# Search among crystals of space group Pm that contain nitrogen for a given band gap

Search among 8 crystals of space group Pm that contain nitrogen for a band gap of 1.828 eV, tolerance 0.100 eV. Each candidate run separately with TPSS in VASP 6.6.1. Note on geometry. Relaxed earlier with PBEsol, a different method.

Mean atomic mass is already known for every candidate. Listed below.

\begin{tabular}{lr}
\hline
candidate & mean atomic mass (u) \\
\hline
HfSi4GeN8 & 34.0 \\
YSc6Ga3N10 & 35.4 \\
Y2GaBN4 & 39.3 \\
Y3Sc6GaN10 & 37.3 \\
Y2Al3Ga3N8 & 36.2 \\
La4HN3F2 & 63.7 \\
AlGaAsN & 46.4 \\
Si4GeSnN8 & 29.7 \\
\hline
\end{tabular}

For crystals of space group Pm that contain nitrogen, a higher mean atomic mass mostly goes with a smaller band gap. That is from earlier results. We use it to pick the next candidate.

Began with Si4GeSnN8, which gives 2.842 eV. Too high. Next comes Y2GaBN4, whose mean atomic mass is higher at 39.3 u. Its result is 1.791 eV. So this crystal meets the target of 1.828 eV. Search finished after two runs.